# A target maximum zone-centre phonon frequency without LO shift sought within crystals of space group P6_3/mmc that contain germanium

The question addressed here is which of 9 crystals of space group P6_3/mmc that contain germanium reaches a maximum zone-centre phonon frequency without LO shift of 196.92 cm⁻¹, with a tolerance of 20.00 cm⁻¹. It is answered by calculating the maximum zone-centre phonon frequency without LO shift with PET-OMat-S in UPET 0.3.1, candidate by candidate. Earlier calculations provide the mean nearest-neighbour distance for every candidate, as given in the following table.

\begin{tabular}{lr}
\hline
candidate & mean nearest-neighbour distance (Å) \\
\hline
Nb4GeC3 & 2.2885 \\
GaGeN2 & 1.8751 \\
TaGe & 2.5619 \\
SiGe & 2.3916 \\
YCdGe & 2.8819 \\
Fe3GeC2 & 2.0256 \\
YMgGe & 2.8494 \\
Ac3Ge & 3.5069 \\
GdCrGe3 & 2.6052 \\
\hline
\end{tabular}

For crystals of space group P6_3/mmc that contain germanium, previous results show a tendency for the maximum zone-centre phonon frequency without LO shift to be lower where the mean nearest-neighbour distance is larger. This is used to guide the search.

1. Calculated first, Fe3GeC2 gives a maximum zone-centre phonon frequency without LO shift of 603.34 cm⁻¹.
2. That is too high, so the next candidate has a larger mean nearest-neighbour distance: YCdGe, at 2.8819 Å. It gives 185.97 cm⁻¹.

This is close enough to the target of 196.92 cm⁻¹, and the search concludes with this crystal after two runs.